# Screening crystals that contain antimony by effective electron mass

This search goes through 13 crystals that contain antimony looking for an effective electron mass of 1.01 mₑ within 0.04 mₑ. The effective electron mass of each candidate comes from a separate rev-vdW-DF2 calculation in VASP 6.6.1.

Here is the band gap for each candidate, as found in earlier calculations.

| candidate | structure | band gap (eV) |
|---|---|---|
| NbSn2SbO6 | Amm2 | 1.22 |
| Bi5SbS9 | Cm | 0.53 |
| BiSbS4 | Cm | 0.92 |
| GeBi2Sb2I2 | R-3m | 0.30 |
| GeBi3SbS7 | P3m1 | 0.52 |
| SbSBr | Pnma | 1.61 |
| GeBiSbTe4 | P2/m | 0.37 |
| FeSbO3 | P4mm | 0.48 |
| Bi2Sb2Te3SeS2 | Cm | 0.51 |
| Ge2SbSe2I3 | Cmcm | 0.51 |
| SbSeI | Pnma | 1.27 |
| Ge3Sb2O9 | P6_3/m | 2.92 |
| Sb6Te3Se4S2 | P-1 | 0.39 |

In earlier results for crystals that contain antimony, the effective electron mass was mostly larger where the band gap was larger. We use that to pick the next candidate.

First up is SbSeI. The calculation gives an effective electron mass of 0.26 mₑ.

Since we fell short, the next choice is Ge3Sb2O9, with a larger band gap of 2.92 eV. Its result is 1.01 mₑ.

This crystal meets the target within the tolerance. The search took two runs in total.